To identify a crystal with a bulk modulus of 48.98 GPa (tolerance 1.00 GPa) among 10 crystals that contain selenium, candidates were calculated sequentially with Stillinger-Weber in LAMMPS 22 Jul 2025.

Values of volume per atom for each candidate, from earlier calculations, are listed below.

```
candidate           volume per atom (Å³)
HgCdSe2 (Cm)                        27.9
Cd5HgSeS5 (P3m1)                    25.3
Zn2CdHgSeS3 (Pm)                    23.0
Cd3HgTe2SeS (P3m1)                  29.9
Hg5Te2Se2S (R3m)                    29.6
Zn8TeSe2S5 (Pm)                     21.8
ZnHg3Te2SeS (Cm)                    28.4
Hg5Te3Se2 (Cm)                      31.4
Hg3Se2S (I-4m2)                     27.1
Zn3Cd3Te4Se2 (Pm)                   29.0
```

Earlier results show that bulk moduli of crystals that contain selenium mostly fall as their volumes per atom rise. The choice of candidates follows this.

The search starts with HgCdSe2, which gives 52.59 GPa.

Since the value is above the target, Zn3Cd3Te4Se2 is chosen next for its larger volume per atom of 29.0 Å³. It yields 55.31 GPa.

The result for Zn3Cd3Te4Se2 does not follow the trend in volume per atom. The search is continued with this in mind. Since the value is above the target, Hg5Te3Se2 is chosen next for its larger volume per atom of 31.4 Å³. It yields 45.71 GPa.

The linear estimate is a volume per atom of about 30.6 Å³. Among the candidates not yet calculated, Cd3HgTe2SeS is closest with 29.9 Å³. It gives 47.73 GPa.

Below target. Next is Hg5Te2Se2S, with a smaller volume per atom (29.6 Å³). Result: 48.83 GPa.

This meets the target of 48.98 GPa, so the search ends with this crystal after five runs.